Objective: a volume per atom of 18.695 Å³ ± 0.040 Å³ for Ti3Pb (P6_3/mmc), reached by adjusting the biaxial strain in the (0001) plane. Method: PBEsol, run in VASP 6.6.1. Calculations are restricted to the settings 0, +1.2, +2.4 and +3.6 %.

Run 1 at 0 %: 17.891 Å³. The result so far is too low, and stretching a crystal usually gives it more volume. On that basis the search continues with +1.2 %, which returns 18.165 Å³. Fitting a straight line to the last two results puts the target near +3.5 %. A run at +3.6 %, the nearest available setting, yields 18.698 Å³. This agrees with the target within tolerance, which ends the search.